We want to find the strain along [001] under uniaxial stress at which the density of TiMoN (I-4m2) reaches 7.562 g/cm³, within 0.006 g/cm³. To answer this, we run LDA calculations in CP2K. Calculations can be run only at the settings -1, 0, +1 and +2 %.

We start with 0 % and obtain 7.639 g/cm³. We know that stretching a crystal usually lowers its density. With the current value too high, this points to +2 % as the next setting, and the run there gives 7.560 g/cm³. This value is close enough to the target, so the search is finished.